**AlInAs2 (P-4m2) and the pressure needed for a target minimum direct gap**

This search asks which pressure gives AlInAs2 (P-4m2) a minimum direct gap of 1.57 eV, to within 0.03 eV. Each step is an HSE06@PBE calculation in GPAW 26.7.0. A prior relaxation with r2SCAN fixes the crystal structures used here. Each candidate setting must come from this list: 0, 2, 4, 6 and 8 GPa.

A first calculation at 0 GPa yields 1.36 eV. No setting lies past the first one, and that first run gives a value that is too low. The search therefore turns to the remaining side and tries 4 GPa, which produces 1.74 eV. A linear estimate places the target around 2.2 GPa. We take the nearest setting, 2 GPa, and obtain 1.56 eV. That is within the tolerance, so the search stops here.